Among 10 crystals that contain tantalum, we look for a formation energy of −1.304 eV/atom, allowing 0.060 eV/atom. Candidates are calculated one after another with PBEsol in GPAW 26.7.0. For each candidate, the mean nearest-neighbour distance is already known from earlier calculations:

| candidate | mean nearest-neighbour distance (Å) |
|---|---|
| TiTa2NbC4 (C2/m) | 2.1909 |
| TaPbTe3 (P6_3/mmc) | 2.9280 |
| Ti2TaNbAl8Ni4 (Fmm2) | 2.5448 |
| Ta2NbN3 (P-62m) | 2.0787 |
| Ba2LaTaO6 (C2/m) | 2.1759 |
| K4TaGaCl12 (R-3m) | 2.5309 |
| TaRuO4 (Pmmm) | 1.9806 |
| TaCu3SeS3 (R3m) | 2.3294 |
| ZrTi2TaSi4 (Pm) | 2.5027 |
| TaBi2SbO8 (Cm) | 2.0155 |

Among crystals that contain tantalum, a larger mean nearest-neighbour distance has mostly gone with a higher formation energy in earlier results. We use this to pick candidates.

The first result, for TiTa2NbC4, is −0.761 eV/atom. The result is above the target. Next is TaBi2SbO8, with a smaller mean nearest-neighbour distance of 2.0155 Å, giving −1.831 eV/atom. A linear estimate from the last two points suggests a mean nearest-neighbour distance near 2.1019 Å. Of those left, Ta2NbN3, at 2.0787 Å, comes closest and yields −1.345 eV/atom. That matches the target of −1.304 eV/atom, so this is the crystal sought.